Tuning the band gap of Li2GeTeO6 (R3) by biaxial strain in the (11-20) plane

For Li2GeTeO6 (R3), the biaxial strain in the (11-20) plane is adjusted until the band gap comes to 1.690 eV, within 0.008 eV. The band gap is calculated with PBE+D3(BJ) in CP2K 2026.2. The crystal structures were relaxed with PBE before these calculations. Runs are available only at -1.5, -1, -0.5 and 0 %.

The first run, at -0.5 %, gives 1.742 eV. This is above the target. A second run at -1.5 % is needed to see the trend. It gives 1.843 eV. A linear estimate from the last two runs puts the target near +0.01 %. The closest setting is 0 %, which gives 1.685 eV. This value lies close enough to the target of 1.690 eV. The search is complete.